Dependence of the density of SrHfTiPbO6 (Pmmm) on biaxial strain in the (001) plane

A search was made for the biaxial strain in the (001) plane that brought the density of SrHfTiPbO6 (Pmmm) to 8.136 g/cm³, within 0.030 g/cm³, using calculations with PBEsol in VASP. Only the settings -3, -1.5, 0, +1.5 and +3 % were accessible to the calculations.

A first calculation was carried out at 0 % and gave 7.965 g/cm³. The current value was too low, and because stretching a crystal usually lowers its density, the search turned to the side this implied. At -1.5 % the result was 8.119 g/cm³. The value was within the tolerance, so the search concluded after two runs.